# Band gap of SrZrO3 (Pnma) as a function of share of Sr replaced by Ba

At which share of Sr replaced by Ba does the band gap of SrZrO3 (Pnma) reach 4.41 eV, within 0.02 eV? Calculations with mBJ in VASP answer this. Before these calculations, all structures had been relaxed with PBE. The data set covers 0, 25, 50, 75 and 100 % and no other settings.

The first run, at 75 %, gives 4.25 eV. This is too low. One run does not show which way to go, so a second run is made at 100 %. It gives 4.12 eV. Drawing a straight line through the last two results puts the target near 44 %. The closest setting we can use is 50 %. The result is 4.42 eV. That is within the tolerance. In total the search took three runs.